# Finding the strain along [001] under uniaxial stress for a set Fermi velocity in MnNiSb (half-Heusler)

Runs with TPSS in VASP determine the strain along [001] under uniaxial stress at which MnNiSb (half-Heusler) has a Fermi velocity of 8.280 ×10⁵ m/s, within 0.004 ×10⁵ m/s. Before these calculations, a relaxation with PBEsol fixed the crystal structures. Only the settings -1.2, 0, +1.2 and +2.4 % are available for this search.

Starting at 0 %, the calculation gives 8.353 ×10⁵ m/s. This is above the target. One run does not show which way to move, so a second run follows at -1.2 %. It gives 8.369 ×10⁵ m/s. That step led away from the target, so the search turns to +2.4 % and obtains 8.280 ×10⁵ m/s. With this result inside the tolerance, the search concludes after three runs.